Target: a density of 5.595 g/cm³ for ZrTi6C2N5 (Cm), within 0.005 g/cm³. The strain along [010] under uniaxial stress is varied. Runs use r2SCAN in VASP 6.6.1. Runs are available only at -3, -2, -1 and 0 %.

The search starts at 0 %. The result is 5.526 g/cm³. So far the value is too low. The search moves to −1 % because stretching a crystal usually lowers its density. Result: 5.559 g/cm³. A linear estimate from the last two runs puts the target at about −2.1 %. The next run is at −2 %, the nearest setting. Result: 5.593 g/cm³. This is within the tolerance. The search ends.